At what pressure does HfSn3O8 (P2) reach a minimum direct gap of 4.71 eV, within 0.03 eV? I addressed this with a series of mBJ calculations in VASP. Before these calculations, I had relaxed all structures with r2SCAN. Calculations can be carried out only at the following settings: 0, 3, 6 and 12 GPa.

The first run, at 0 GPa, gave 4.17 eV. My first run, at an end of the range of settings, fell short of the target. With every remaining setting on one side of it, I continued with 3 GPa and obtained 4.33 eV.

A linear estimate from the last two runs places the target near 10.1 GPa. I therefore ran at 12 GPa, the closest setting available, and obtained 4.72 eV. This lies within the tolerance around the target of 4.71 eV, so I ended the search after three runs.